Question: at which share of Si replaced by Sn does the lattice parameter c of SiO2 (rutile) reach 3.069 Å, within 0.020 Å? Calculations with rigid-ion Morse in LAMMPS 22 Jul 2025 answer it. The accessible settings are limited to 0, 25, 50, 75 and 100 %.

Starting at 0 %, the result is 2.743 Å. Since the first run sat at one end of the range and came out too low, only the settings on the opposite side are left. 50 % is next and gives 2.964 Å. By a straight line through the last two points, the target lies at about 74 %. 75 % is nearest and gives 3.064 Å. That is within the tolerance. The search stops here, after three runs.